### Which of the crystals of space group C2 has the wanted band gap?

Which crystal has a band gap of 5.427 eV, within 0.200 eV? There are 11 crystals of space group C2 to choose from. We calculate the band gap for one at a time, with SCAN in GPAW. The structures used here come from an earlier relaxation with PBEsol.

The mean atomic mass is known in advance for each crystal. Here are the values.

| candidate | mean atomic mass (u) |
|---|---|
| Si2Se3S | 54.2 |
| Sn2Se3S | 84.4 |
| Ge2Se3S | 69.0 |
| YInSi2O7 | 33.8 |
| Si3SnO8 | 27.6 |
| AlIn4SbAs2P2 | 82.0 |
| Al2GaIn2As5 | 72.8 |
| Hf2SiGeO8 | 48.8 |
| Si3GeO8 | 23.7 |
| TiMoSi3Ge | 50.1 |
| Sc2Cu2SeS3 | 49.0 |

To choose, we look at earlier results for crystals of space group C2. There, a smaller band gap mostly goes with a higher mean atomic mass.

The first candidate is Si2Se3S. Its band gap comes out as 2.755 eV. The value is below the target. The next candidate should have a lower mean atomic mass. We take Si3GeO8, whose mean atomic mass is 23.7 u. The result is 5.452 eV. This matches the target of 5.427 eV, so this crystal is the answer.